## Screening crystals of space group P2_1/c for a target minimum direct gap

We searched among 11 crystals of space group P2_1/c for one with a minimum direct gap of 2.1 eV, within 0.1 eV, calculating the minimum direct gap with PBEsol in VASP for one candidate at a time. The candidates and their formation energy, taken from earlier calculations, are summarised in the following table.

\begin{tabular}{lr}
\hline
candidate & formation energy (eV/atom) \\
\hline
CaLa2HfO6 & -3.53 \\
Na3ScF6 & -3.27 \\
HfSnO4 & -2.67 \\
MgSc2ZrO6 & -3.36 \\
LaYAl2O6 & -3.18 \\
RbAlBr4 & -1.42 \\
BaPSe3 & -1.03 \\
PbS2O5 & -1.28 \\
NaSb & -0.31 \\
CaBiO3 & -1.94 \\
ZrO2 & -3.57 \\
\hline
\end{tabular}

Earlier results for crystals of space group P2_1/c show that those with a higher formation energy mostly have a smaller minimum direct gap, and this trend guided the choice among the candidates.

The search started with Na3ScF6, whose minimum direct gap comes out as 7.0 eV. This is above the target, so we turned to a crystal with a higher formation energy, namely NaSb (-0.31 eV/atom), which gives 0.6 eV. A straight line through the last two results puts the target at a formation energy of about -1.00 eV/atom. Of those left, BaPSe3 comes nearest (-1.03 eV/atom), and it gives 2.1 eV. With agreement within the tolerance, this crystal is the one sought, found after three runs.